The goal is a minimum direct gap of 4.31 eV for LaYSiGeO7 (P1), within 0.01 eV. The setting varied is the biaxial strain in the (010) plane. Calculations use PBE in CP2K. The structures used here come from a prior relaxation with PBEsol. Runs are possible only at the following settings: 0, +1.2, +2.4 and +3.6 %.

At 0 %, the first run gives 4.45 eV.

An extreme setting was used first. Its result is too high. This leaves the settings on one side only. The workflow selects +1.2 % from them and obtains 4.42 eV.

The value approached the target but did not reach it. The setting is moved further, to +3.6 %. There the value is 4.30 eV.

This value lies within the tolerance. The search is complete after three runs.